**Choice of share of Ga replaced by Al for a target band gap in GaSb (zinc blende)**

Problem: at which share of Ga replaced by Al does the band gap of GaSb (zinc blende) reach 0.415 eV, within 0.010 eV? Calculations with PBEsol in Quantum ESPRESSO answer this. Runs can be carried out at 25, 50, 75 and 100 % and at no other setting.

First run: 25 %, result 0.297 eV. The first run, made at the end of the available range, gave too low a value. This leaves the settings on one side only. Of these, 50 % is next, and it yields 0.411 eV. The tolerance is met, so no further run is needed.